I looked for a crystal among 10 crystals of space group P-62m that contain silicon with a bulk modulus of 146.55 GPa, give or take 4.00 GPa. Each candidate was calculated in turn with PBEsol in the unnamed plane-wave code. The formation energy of each candidate is already known from earlier calculations, and I list it in the table below.

```
candidate	formation energy (eV/atom)
Ti3Ta3SiGe2	-0.59
Mo6Si2Ge	-0.20
HfMoSi	-0.68
ZrTiSi	-0.86
HfTiSi	-0.81
Cu2Si	-0.05
ScPdSi	-1.04
TiPdSi	-0.89
TaMoSi	-0.58
NbPdSi	-0.71
```

In earlier results for crystals of space group P-62m that contain silicon, the bulk modulus is mostly higher when the formation energy is higher. This trend guides the choice.

I started with HfMoSi, which gives 195.88 GPa.

Since the result is above the target, I picked ScPdSi, with a lower formation energy of -1.04 eV/atom. Its result is 145.16 GPa.

This crystal fits the target within the tolerance, and I stopped the search after two runs.